# Finding the biaxial strain in the (001) plane that gives ZrHfCu2Si4 (P4mm) a target mean nearest-neighbour distance

At which biaxial strain in the (001) plane does the mean nearest-neighbour distance of ZrHfCu2Si4 (P4mm) come to 2.5288 Å, within 0.0030 Å? Calculations with PET-OMat-S in UPET 0.3.1 answer the question. A run is possible at -2, -1, 0, +1 and +2 %, and at no setting in between or beyond.

The search begins at 0 %, which gives 2.5515 Å. The current value is too high, and stretching a crystal usually moves its atoms apart. The search therefore continues with -1 %, where it finds 2.5388 Å.

A straight line through the last two runs reaches the target at about -1.8 %. The nearest available setting is -2 %, which gives 2.5276 Å. This value falls within the tolerance of the target, so the search ends here after three runs.